## The shear strain between [010] and [100] at which Si3SnO8 (P2/m) reaches a chosen mean nearest-neighbour distance

At which shear strain between [010] and [100] does Si3SnO8 (P2/m) have a mean nearest-neighbour distance of 1.8112 Å, within 0.0003 Å? To find out, we run PBEsol calculations in VASP at several settings. Calculations are available only at 0, +1.8, +3.6 and +5.4 %, so the answer has to be chosen from among these settings.

The search opens with a run at +1.8 %, which gives 1.8101 Å. The result falls short of the target, and one run cannot tell us which way to go. A second run at +3.6 % gives 1.8062 Å. The direction was wrong. Going to the other side, to 0 %, yields 1.8118 Å. No available setting meets the tolerance. The settings 0 % and +1.8 % are neighbours and their results bracket 1.8112 Å, but both miss it by too much. The best we can offer is 0 %, which gives 1.8118 Å, while linear interpolation between the two places the target at roughly +0.6 %.